Question: which of 13 crystals that contain gallium reaches a band gap of 1.90 eV, within 0.07 eV? Candidates are taken one by one and calculated with HSE06@PBE in GPAW. All structures used here come from an earlier relaxation with PBEsol.

We already have the mean atomic mass for all candidates, as listed here.

```
candidate            mean atomic mass (u)
NaGaS2 (I4/mcm)                        39
Cs2LiGaCl6 (P4/mmm)                    56
Al2Ga3InAs4P2 (P1)                     62
AlGaInN3 (C2/m)                        42
Sr6GaN5 (P6_3/mcm)                     55
Al2GaInN4 (Aem2)                       37
Ga3InP4 (I-42m)                        56
Al3GaIn8P12 (P1)                       60
AlGa3Sb4 (P-43m)                       90
GaInBN3 (Cm)                           40
Al3GaSb4 (P3m1)                        80
AlGa2In3As3P3 (Cm)                     69
AlGa2As2P (Pm)                         58
```

In previous results for crystals that contain gallium, the band gap is mostly smaller when the mean atomic mass is higher. That trend guides which candidate to try.

We start with NaGaS2. Its band gap comes out as 3.59 eV. Since the value lies above the target, we take AlGa2In3As3P3, whose mean atomic mass is higher at 69 u. Its result is 0.94 eV. Through the last two results a straight line suggests a mean atomic mass near 58 u. AlGa2As2P, at 58 u, is the nearest of the remaining candidates and gives 1.87 eV. That matches the target 1.90 eV within the tolerance, and the search ends after three runs.